## Target band gap in crystals of three elements

Which of 11 crystals of three elements has a band gap within 0.1 eV of 0.6 eV? Candidates are calculated one by one with LDA in CP2K. Before the present calculations, each structure was relaxed with PBE. Each candidate's mean atomic mass is known beforehand and is given in the table below.

```
candidate                  mean atomic mass (u)
GaAlN2 (R-3m)                                31
Ge2SnN4 (Imma)                               46
TiSi2O6 (C222)                               22
MgCo6Ge6 (P6/mmm)                            63
CrMo7N8 (Cm)                                 52
Zn2SnO4 (spinel)                             45
NaMnF3 (cubic perovskite)                    27
Al5In3N8 (Cm)                                37
Mo2AlC (P6_3/mmc)                            58
Al2AsP (P-4m2)                               40
YSc5N6 (C2/m)                                33
```

The candidates are crystals of three elements. For such crystals of three elements, earlier results link a higher mean atomic mass with a smaller band gap in most cases. The choice relies on this link. MgCo6Ge6 is calculated first and gives 0.0 eV. Since the value is below the target, a crystal with a lower mean atomic mass is chosen next. This is CrMo7N8 (52 u), which gives 0.0 eV. The result is too low, so the next candidate has a lower mean atomic mass: Ge2SnN4, at 46 u. It gives 0.6 eV. This crystal meets the target, which ends the search.